The formation energy of crystals that contain indium: looking for a target value

The target is a formation energy of -0.17 eV/atom, within 0.02 eV/atom, among 12 crystals that contain indium. Calculations with PBE in VASP 6.6.1 were done for one candidate at a time.

The mean atomic mass of each candidate is already known and is listed in the table below.

| candidate | mean atomic mass (u) |
|---|---|
| Ga3In2P5 (Cm) | 59.4 |
| In6Sb5As (Cm) | 114.4 |
| Ga2InAs3 (Cmc2_1) | 79.8 |
| AlGaInP3 (P3m1) | 50.7 |
| Sc2In9Fe3 (Ama2) | 92.2 |
| AlInP2 (P3m1) | 50.9 |
| InAg2 (Amm2) | 110.2 |
| In3AsP2 (C222) | 80.2 |
| AlGa4In3O12 (R3) | 42.1 |
| AlInSe3 (R32) | 75.7 |
| Al2GaInP4 (P-4m2) | 45.3 |
| CaIn4Cd2Ni7 (Ibam) | 81.1 |

Previous results indicate that, for crystals that contain indium, those with a higher mean atomic mass tend to have a higher formation energy as well. I used this to select the candidates.

The first candidate is In6Sb5As, and its formation energy comes out as -0.13 eV/atom. The value is above the target, so the next candidate has a lower mean atomic mass. This is InAg2 (110.2 u), which gives -0.01 eV/atom. The result for InAg2 moved away from the target, against the rule of thumb, so the mean atomic mass is clearly not all that matters. The search continues below. Since the result is too high, I moved to Sc2In9Fe3, whose mean atomic mass is lower at 92.2 u, and this gives 0.01 eV/atom. The rule of thumb does not work for Sc2In9Fe3, whose result moved away from the target. The mean atomic mass is evidently not the whole story, and the search goes on. Since the result is too high, I moved to CaIn4Cd2Ni7, whose mean atomic mass is lower at 81.1 u, and this gives -0.17 eV/atom. Since this is within the tolerance, the search ended here with the crystal that was being looked for, having needed four runs.